Target: an estimated Vickers hardness of 9.9 GPa within 0.2 GPa. Candidates: 8 crystals that contain phosphorus. Calculations: PET-OMat-S, UPET, one at a time.

The table lists the formation energy of each candidate as obtained in earlier calculations.

| candidate | formation energy (eV/atom) |
|---|---|
| In4SbAsP2 (I-42m) | -0.17 |
| Al2Ga3As4P (Cm) | -0.41 |
| Al6Sb2AsP3 (C2) | -0.39 |
| AlIn7P8 (P-42m) | -0.28 |
| Al2PN (Cm) | -0.84 |
| AlGa2PN2 (P3m1) | -0.40 |
| Ga4SbP3 (P-43m) | -0.29 |
| Al4GaInB2P8 (Pm) | -0.34 |

The choice is guided by earlier results for crystals that contain phosphorus, in which those with a higher formation energy mostly have a lower estimated Vickers hardness.

1. The first candidate is Al2Ga3As4P. Its estimated Vickers hardness: 6.1 GPa.
2. Too low, so a crystal with a lower formation energy is next: Al2PN, with formation energy -0.84 eV/atom. It gives 10.0 GPa.

Al2PN meets the target with 10.0 GPa, after two runs.